This search concerned the share of Rh replaced by Co needed for HfRh3Ir3As4 (Amm2) to reach a density of states near the Fermi level of 0.512 states/eV per atom, within 0.006 states/eV per atom. The density of states near the Fermi level was calculated with PBE, using GPAW 26.7.0. Runs could be performed only at 0, 33.3, 66.7 and 100 %.

The search began at 66.7 %, which gave 0.618 states/eV per atom. The value lay above the target, but one run did not indicate the direction of change. A second run at 33.3 % gave 0.569 states/eV per atom. The change had been in the right direction but too small, so 0 % was tried next and gave 0.511 states/eV per atom. The result lay within the tolerance of the target, so the search for 0.512 states/eV per atom was complete after three runs.